# The biaxial strain in the (110) plane at which Ga2InP3 (I-4m2) attains a specified band gap

The band gap of Ga2InP3 (I-4m2) is to be brought to 0.867 eV, within 0.010 eV, by adjusting the biaxial strain in the (110) plane. All runs use PBEsol in VASP 6.6.1. The admissible settings are limited to 0, +0.75, +1.5 and +2.25 %.

The search begins at +0.75 %, which gives 1.058 eV.

The first value lies above the target. To determine which way to proceed, a second calculation is made at 0 %, giving 1.149 eV.

The straight line through the previous two results meets the target at about +2.32 %. Taking the nearest available setting, +2.25 %, the value obtained is 0.873 eV.

With this result inside the tolerance, the search stops.